Among 15 crystals that contain nickel, we look for one whose minimum direct gap equals 2.0 eV within 0.1 eV. VASP 6.6.1 calculates the minimum direct gap at the r2SCAN level for one candidate at a time.

The table below lists the volume per atom of each candidate from earlier calculations.

| candidate | structure | volume per atom (Å³) |
|---|---|---|
| YNiBi | half-Heusler | 22.4 |
| La4NiO8 | Cmmm | 13.8 |
| ScNiAs | half-Heusler | 16.3 |
| LuNiBi | half-Heusler | 21.5 |
| Hf2NiPtGe2 | P-4m2 | 17.8 |
| TiNiSi | half-Heusler | 14.2 |
| NiSi3P4 | I-42m | 17.3 |
| Cs2NiBrCl5 | I4mm | 30.2 |
| Zr4NiPt3Ge4 | R3m | 18.9 |
| La2ZnNiO6 | R-3 | 11.5 |
| NiF2 | rutile | 11.0 |
| YVNi2Sn2 | R3m | 18.9 |
| YNbNi2Sn2 | R3m | 19.5 |
| NiSnO3 | R-3 | 11.1 |
| La2CdNiO6 | R-3 | 12.7 |

Within crystals that contain nickel, a larger volume per atom mostly means a smaller minimum direct gap, as earlier results show. This trend steers the selection.

Starting with ScNiAs, we obtain 1.3 eV.

Too low. The next choice is NiF2, with a smaller volume per atom of 11.0 Å³, and it returns 3.0 eV.

From the last two results, a linear estimate gives a volume per atom of about 14.1 Å³. The closest candidate left is TiNiSi (14.2 Å³), which gives 1.5 eV.

A straight line through the last two results puts the target at a volume per atom of about 13.1 Å³. The closest remaining candidate is La2CdNiO6, at 12.7 Å³, and it gives 1.6 eV.

Below target. Next comes NiSnO3, with a smaller volume per atom (11.1 Å³), and the result is 2.0 eV.

That result matches the target within the tolerance, and this crystal is the one the search looks for.